Our aim is to find the biaxial strain in the (001) plane at which GaP (zinc blende) has a density of 4.20 g/cm³, within 0.01 g/cm³. To this end we carry out a series of PBEsol+D3(BJ) calculations in GPAW. The calculations, however, can be carried out only at -3, -2, -1 and 0 %, so any answer has to come from among these settings.

Starting at 0 %, we obtain 4.15 g/cm³. So far the result is too low. Physics tells us that stretching a crystal usually lowers its density, and following that hint we move to -2 %, where the value comes out at 4.24 g/cm³. A straight line through the last two runs reaches the target at about -1.1 %. The nearest available setting is -1 %, which gives 4.20 g/cm³. This meets the target of 4.20 g/cm³ within the tolerance, which brings the search to an end.